## Searching crystals of space group Pm-3m that contain selenium for a specified transverse speed of sound

Among 11 crystals of space group Pm-3m that contain selenium, one with a transverse speed of sound of 1.888 km/s to within 0.060 km/s is sought. Candidates are calculated one after another, using MACE-MPA-0 in MACE. The table below lists the volume per atom of each candidate, taken from earlier calculations.

| candidate | volume per atom (Å³) |
|---|---|
| Cd4Se3S | 23.0 |
| Ca4Se3O | 23.9 |
| Cd4SeS3 | 21.6 |
| Al3InSe4 | 22.0 |
| AlIn3Se4 | 24.8 |
| Mg3SnSe4 | 22.9 |
| ZnPb3Se4 | 27.7 |
| Li8SeS3 | 16.3 |
| Zn4Se3S | 18.6 |
| Pb4Se3S | 29.5 |
| Sr4SeS3 | 28.7 |

For crystals of space group Pm-3m that contain selenium, earlier results indicate that the transverse speed of sound is mostly lower where the volume per atom is larger. This trend is used to select the next candidate.

Ca4Se3O is calculated first. Its transverse speed of sound is 3.124 km/s. With the value too high, the next choice is Pb4Se3S, whose volume per atom of 29.5 Å³ is larger. The calculation gives 1.701 km/s. The last two results, taken on a straight line, reach the target at a volume per atom of approximately 28.8 Å³. The candidate closest to this value is Sr4SeS3 (28.7 Å³), for which the result is 2.855 km/s. The search concludes with no crystal identified. By the guiding rule and the values obtained in three runs, the volume per atom of the wanted crystal should lie between 28.7 Å³ and 29.5 Å³. Among the candidates not yet tried, none has a volume per atom in that range. Of the results, Pb4Se3S came closest, at 1.701 km/s.